The task in this entry is to find, among 14 crystals that contain oxygen, one whose volume per atom is 10.722 Å³ within 0.300 Å³. Each candidate is calculated separately with MACE-MPA-0 in MACE. Known beforehand is the mean atomic mass of each candidate. It is listed here.

| candidate | structure | mean atomic mass (u) |
|---|---|---|
| ScGa2InO6 | P-3m1 | 40 |
| Sr2HfNbO6 | P4/mmm | 54 |
| Li2NbAsO6 | R3 | 28 |
| HfTa2NiO8 | P2 | 61 |
| YAl2BiO6 | P-3m1 | 45 |
| SnSO | Imma | 56 |
| Ca2LiReO6 | Fm-3m | 37 |
| ZnPdO2 | Pmna | 51 |
| KLaTa2O6 | P4/mmm | 64 |
| TiGe3O8 | P-43m | 33 |
| TiVO4 | Cmmm | 27 |
| PbSb2S3O3 | Cm | 66 |
| Hf2TiSi3O12 | P2 | 38 |
| Cd2Sn3O8 | C2/m | 55 |

The choice is guided by a trend seen earlier for crystals that contain oxygen. Where the mean atomic mass is higher, the volume per atom is mostly larger as well.

A first calculation, for HfTa2NiO8, gives a volume per atom of 11.807 Å³. To bring the value down I take Cd2Sn3O8, whose mean atomic mass of 55 u is lower. It yields 14.194 Å³. This goes against the rule: Cd2Sn3O8 lies further from the target than before. So mean atomic mass alone does not settle the matter, and I continue. To bring the value down I take Hf2TiSi3O12, whose mean atomic mass of 38 u is lower. It yields 16.040 Å³. Contrary to the rule of thumb, Hf2TiSi3O12 lands further from the target. The mean atomic mass evidently does not decide everything, and the search goes on. To bring the value down I take TiVO4, whose mean atomic mass of 27 u is lower. It yields 10.582 Å³. So this is the crystal the search was meant to find.